### Matching a set transverse speed of sound within a group of crystals of space group P4/mmm

The search looks among 9 crystals of space group P4/mmm for one with a transverse speed of sound of 3.8 km/s, within 0.1 km/s. Each candidate is calculated in turn with CHGNet 0.3.0 in the chgnet package. The mean atomic mass of each candidate is already known. It is listed below.

| candidate | mean atomic mass (u) |
|---|---|
| CdCuO2 | 52.0 |
| SrTiFe2O6 | 34.3 |
| La2AlFeO6 | 45.7 |
| SrTiAl2O6 | 28.5 |
| ZnSnPF | 58.5 |
| Sr2HfMnO6 | 50.5 |
| BaHfSO2 | 76.0 |
| CuAu | 130.3 |
| BaSrHf2O6 | 67.8 |

The search was guided by earlier results for crystals of space group P4/mmm. In these, the transverse speed of sound is mostly lower where the mean atomic mass is higher. Sr2HfMnO6 is calculated first. Its transverse speed of sound comes out as 3.3 km/s. The result is too low. The next crystal, SrTiFe2O6, has a lower mean atomic mass of 34.3 u. It yields 3.8 km/s. This is the crystal that was looked for. No further crystals were checked.